The aim is to find the share of Rb replaced by Ag at which the Young's modulus of RbBr (rock salt) reaches 29.4 GPa, to within 0.6 GPa. The Young's modulus is calculated with PBEsol in VASP. Calculations are available only at the following settings: 0, 25, 75 and 100 %.

Starting at 0 %, the result is 17.9 GPa. With the first value too low at an end of the available range, all remaining settings lie on one side of it. Next comes 25 %, at which the result is 20.3 GPa. This is closer, but not yet close enough, so 75 % is tried next, further in the same direction. It gives 27.8 GPa. Continuing in the same direction, the next run is made at 100 %, and gives 29.5 GPa. The result agrees with the target of 29.4 GPa within the tolerance, so the search stops here. Interpolated between the runs, the setting for exactly 29.4 GPa is about 98.5 %.